The electronic permittivity of BaO (rock salt) as a function of share of Ba replaced by Sr, and where it meets the target

To see at which share of Ba replaced by Sr BaO (rock salt) attains an electronic permittivity of 4.10, within 0.02, we run a sequence of calculations with PBEsol in the unnamed code. The calculations are limited to a fixed set of settings, namely 0, 25, 50, 75 and 100 %, and no values in between are available.

The first run, at 100 %, gives 3.87.

The first run used a setting at one end of the available range, and its value came out too low. Only settings on one side remain, so the next run uses 75 %. It gives 3.98.

From a linear estimate based on the last two runs, the target should lie near 48 %. The run at 50 %, as close as the settings allow, gives 4.09.

This is within the tolerance, and the search is complete after three runs.